Among 17 crystals of space group I4/mmm that contain cobalt, which one has a net spin moment per atom equal to 1.70 μB, to within 0.06 μB? We answer this by calculating the net spin moment per atom of candidates in turn, using PBEsol in the unnamed plane-wave code.

For each candidate the volume per atom has been calculated before, and the values are listed in the table.

```
candidate,volume per atom (Å³)
Mn2CoNi12Pt,11.0
TiIn2Co5N2,11.5
FeCo8,10.5
MnCo5Pd2,11.9
CoPt2,13.7
BaCo2As2,18.7
FeCo4Ni4,10.5
MnCo5Pt2,11.9
CoPd8,14.2
MnCo5Ni2,10.5
CoCu2Ag,12.5
FeCoPt6,14.2
Sr2CoCu2S2O2,14.9
Ti5In2CoN2,13.7
MnCoNi4Pt2Mo8,13.3
ThCo2Si2,15.2
CoNi8,10.4
```

We are guided by earlier results for crystals of space group I4/mmm that contain cobalt: within this group, a larger volume per atom mostly goes with a smaller net spin moment per atom.

The search opens with CoPt2, which gives 0.88 μB.

The target has not been reached, and so the next choice is FeCo8, with a smaller volume per atom (10.5 Å³). This gives 1.72 μB.

This crystal is therefore the one we wanted, found after two runs.